## Finding the biaxial strain in the (0001) plane that gives ScAl2Ga3N6 (P31m) a chosen band gap

At which biaxial strain in the (0001) plane does the band gap of ScAl2Ga3N6 (P31m) reach 2.72 eV, within 0.02 eV? Calculations with PBEsol in VASP answer this. The choice is limited to -0.5, 0, +0.5 and +1 %, since these are the only settings at which runs can be made.

The result of the first run, at -0.5 %, is 2.83 eV. The first run used a setting at one end of the available range, and its result was too high. Only settings on one side of it remain, so the next run uses 0 %, which gives 2.73 eV. Since this falls within the tolerance, the search is complete after two runs.